### Finding a crystal with a chosen transverse speed of sound among crystals that contain carbon

Among 12 crystals that contain carbon, we look for one with a transverse speed of sound of 3.4 km/s within 0.1 km/s, calculating the transverse speed of sound with PET-OMat-S+D3(BJ) in UPET for one candidate at a time.

Each candidate comes with a known mean atomic mass, collected in the table below.

\begin{tabular}{lrr}
\hline
candidate & structure & mean atomic mass (u) \\
\hline
Hf2CN4 & P-3m1 & 61 \\
Cu4SiCS6 & C2 & 41 \\
TaInC2 & P6\_3mc & 80 \\
Al4SeC2S & I-4 & 30 \\
LiInC & half-Heusler & 45 \\
In4SeC2S & I-4 & 74 \\
Na2PdC2 & P-3m1 & 35 \\
LiGaC & half-Heusler & 30 \\
Si5CN8 & I-4 & 19 \\
NbInC2 & P6\_3mc & 58 \\
TaGaC2 & P6\_3mc & 69 \\
Sc4C3 & R-3m & 31 \\
\hline
\end{tabular}

Among crystals that contain carbon, a higher mean atomic mass mostly goes with a lower transverse speed of sound, according to earlier results. The search uses this to pick the next candidate. Our first calculation, for LiGaC, gives a transverse speed of sound of 5.1 km/s. The value exceeds the target, so we move to NbInC2, whose mean atomic mass of 58 u is higher. It gives 2.5 km/s. A straight line through the last two results puts the target at a mean atomic mass of about 48 u. Of the remaining candidates, LiInC comes closest, with 45 u, and gives 3.5 km/s. The result matches the target within the tolerance, which identifies this crystal as the one sought.